Which of 14 crystals that contain lead has a band gap of 1.089 eV, within 0.040 eV? Candidates are calculated one after another with rev-vdW-DF2 in CP2K. The geometries used here come from an earlier relaxation with PBE.

The mean atomic mass of each candidate is already known:

| candidate | structure | mean atomic mass (u) |
|---|---|---|
| MgGe2PbN4 | Cm | 54 |
| CdPb2As2 | Cmc2_1 | 135 |
| SnPb6Se7 | I4/mmm | 137 |
| K2PbAs2 | Ibam | 87 |
| Pb4Te2SeS | Pmm2 | 149 |
| Ge2SnPb2C | P3m1 | 115 |
| Sr2Hf2Pb2Bi | Cc | 165 |
| Ge3PbTe2SeS | Pmm2 | 99 |
| GePbCO6 | P2 | 43 |
| YScPb | I4/mmm | 114 |
| Zn3Hg2PbSe6 | Cm | 107 |
| Zn3Cd2PbSe6 | Cm | 92 |
| Ge2Pb2Te2SeS | Pmm2 | 116 |
| GePb3Te2SeS | Pmm2 | 133 |

For crystals that contain lead, earlier results show that the band gap is mostly smaller where the mean atomic mass is higher. This rule guides which candidate comes next.

For GePb3Te2SeS, the first candidate, the calculation gives 0.496 eV. Since the result falls short of the target, K2PbAs2 follows, its mean atomic mass being lower at 87 u. The result is 0.393 eV. The rule of thumb fails for K2PbAs2, whose result moved away from the target. The search continues with this in mind, as mean atomic mass is not all that matters. With the result too low, GePbCO6 is chosen for its lower mean atomic mass of 43 u. It returns 1.066 eV. That value meets the target of 1.089 eV, so this crystal is the one looked for.